# Which of the crystals that contain silicon has the wanted maximum zone-centre phonon frequency without LO shift?

We looked for a crystal among 9 crystals that contain silicon whose maximum zone-centre phonon frequency without LO shift is 2202.8 cm⁻¹, with a tolerance of 8.0 cm⁻¹. Each candidate was calculated in turn with r2SCAN+D3(BJ) in GPAW 26.7.0.

The known mean atomic mass values of the candidates are these:

| candidate | structure | mean atomic mass (u) |
|---|---|---|
| SiGe2C | P-6m2 | 46 |
| SiCl3 | C2/m | 34 |
| SiH | P-3m1 | 15 |
| BaSi2 | P6/mmm | 64 |
| SiTe2 | Ibam | 94 |
| SiI3 | C2/m | 102 |
| SiSe2 | Ibam | 62 |
| SiBr3 | C2/m | 67 |
| SiI4 | P-43m | 107 |

To pick candidates, we used a trend from earlier results for crystals that contain silicon. There, a higher mean atomic mass mostly comes with a lower maximum zone-centre phonon frequency without LO shift. For SiI3, our first candidate, we get a maximum zone-centre phonon frequency without LO shift of 500.2 cm⁻¹. Since this is too low, the next candidate should have a lower mean atomic mass. We chose SiH (15 u) and got 2203.0 cm⁻¹. This matches 2202.8 cm⁻¹ within the tolerance, so the search is over.